### Screening of crystals of three elements for a target maximum zone-centre phonon frequency without LO shift

It is to be found which of 9 crystals of three elements reaches a maximum zone-centre phonon frequency without LO shift of 885 cm⁻¹ to within 20 cm⁻¹. For this, PET-OMat-S+D3(BJ) calculations in UPET are run on one candidate at a time. The following table lists the bulk modulus of the candidates, taken from earlier calculations.

```
candidate  structure  bulk modulus (GPa)
NaBeBi      P6_3/mmc                  35
Zn2TeSe        I-42d                  55
Sn4Se7S           Cm                  36
TiSiC2          P3m1                 183
ZrSn3S8         P2/m                  39
YSc2N3         P-3m1                 186
NbCrO4          Cmcm                  88
GaInS2          P3m1                  33
In4Se3S           Cm                  28
```

The selection is guided by a trend seen in earlier results for crystals of three elements: where the bulk modulus is higher, the maximum zone-centre phonon frequency without LO shift is mostly higher as well. A first calculation was made for NaBeBi, giving 493 cm⁻¹. The value is too low. The search moves to a higher bulk modulus. For NbCrO4, with 88 GPa, the result is 892 cm⁻¹. Since this crystal meets the target, it is taken as the result of the search, which required two runs.